### Finding the pressure that gives RbScHf2O6 (Amm2) a chosen lattice parameter b

For RbScHf2O6 (Amm2), the question is which pressure gives a lattice parameter b of 5.6676 Å, with a tolerance of 0.0040 Å. The runs use r2SCAN in VASP 6.6.1. Calculations are available only at 0, 2.5, 5 and 7.5 GPa.

Starting at 0 GPa, the result is 5.6961 Å.

So far the value is too high. It is known that pressure usually shortens the lattice parameters, and this points to 2.5 GPa as the next setting. The calculation there gives 5.6682 Å. The result is within the tolerance, and with that the search is complete after two runs.